The aim was a mean nearest-neighbour distance of 1.443 Å for BN (P6_3/mmc), within 0.001 Å, by varying the biaxial strain in the (0001) plane. Calculations used rev-vdW-DF2 in Quantum ESPRESSO 7.5. Only -1.5, -1, -0.5 and 0 % are available as settings for the runs.

At 0 %, the result is 1.450 Å.

It is known that stretching a crystal usually moves its atoms apart. The result so far was too high, so the next setting was −0.5 %. This gave 1.443 Å. The search stops here, since the result matches 1.443 Å within the tolerance.